In this example we search 9 crystals that contain antimony for a minimum direct gap of 0.373 eV, allowing 0.020 eV, and we calculate the minimum direct gap of one candidate at a time with LDA in FLEUR. The starting point for these calculations was a set of structures already relaxed with rev-vdW-DF2. As a guide, the following table gives the known mean atomic mass of each candidate.

| candidate | structure | mean atomic mass (u) |
|---|---|---|
| B2SbN3 | P6_3/mcm | 30.9 |
| LiSbO2 | P4mm | 40.2 |
| Sc2GeSb2Se7 | P-3m1 | 79.9 |
| Ge2BiSbTe5 | P3m1 | 123.8 |
| Y2GeSb2Te7 | P3m1 | 115.6 |
| LaGe2SbTe5 | P3m1 | 116.0 |
| ScGe2SbS5 | P3m1 | 52.5 |
| Pb2SbAsTe5 | P3m1 | 138.8 |
| GeBi3SbSe7 | P3m1 | 114.5 |

Within crystals that contain antimony, earlier results show that a smaller minimum direct gap is mostly found together with a higher mean atomic mass, and we let this guide the choice.

1. For the first candidate, B2SbN3, the minimum direct gap comes to 0.453 eV.
2. As the last result is too high, we pick LiSbO2, whose mean atomic mass of 40.2 u is higher, and find 1.749 eV.
3. Against the rule of thumb, the result for LiSbO2 moved away from the target, so the mean atomic mass alone does not settle the matter. We proceed with the next step. Since the result is too high, Pb2SbAsTe5 comes next. Its mean atomic mass of 138.8 u is higher. The calculation gives 0.224 eV.
4. By a linear estimate from the last two results, the target should lie at a mean atomic mass of about 129.2 u. The candidate left that comes nearest is Ge2BiSbTe5, with 123.8 u, and its result is 0.383 eV.

With this result inside the tolerance, we have found the crystal we were looking for.